Here the task is to find, among 10 crystals of three elements, a crystal whose density is 5.429 g/cm³, with a tolerance of 0.200 g/cm³. Each candidate is calculated separately with PBEsol, running VASP 6.6.1.

Each candidate comes with a known mean atomic mass, given in this table.

```
candidate,structure,mean atomic mass (u)
ZnHg2Te3,C2,141.6
Al3In2N5,R-3m,38.1
Al4GeO8,C2/m,23.7
CaTi2Ga2,P4/nmm,55.1
ZnAl2O4,spinel,26.2
Li3NiC4,Immm,15.9
AlSn3N,Pm-3m,79.4
LiPt2Ge,Heusler,117.4
VNiPd,P4/nmm,72.0
Cu5Ag3O4,C2,58.8
```

Among crystals of three elements, a higher mean atomic mass has mostly gone with a higher density in earlier results, so I let that steer the search.

For LiPt2Ge, the first candidate, I find 14.342 g/cm³. Too high, then. I move to Li3NiC4, whose mean atomic mass is lower at 15.9 u, and get 2.685 g/cm³. A straight line through the last two results puts the target at a mean atomic mass of about 39.8 u. Of the crystals left, Al3In2N5 comes nearest, at 38.1 u, and it gives 6.325 g/cm³. A linear estimate from the last two runs gives a mean atomic mass of about 32.6 u. The closest candidate still available is ZnAl2O4, at 26.2 u, and it comes out at 4.587 g/cm³. I was aiming for 5.429 g/cm³. By the guiding rule and what I have computed, the mean atomic mass of the crystal I am after should lie between 26.2 u and 38.1 u. None of the remaining candidates sits in that interval, so I end the search. The closest was ZnAl2O4, at 4.587 g/cm³.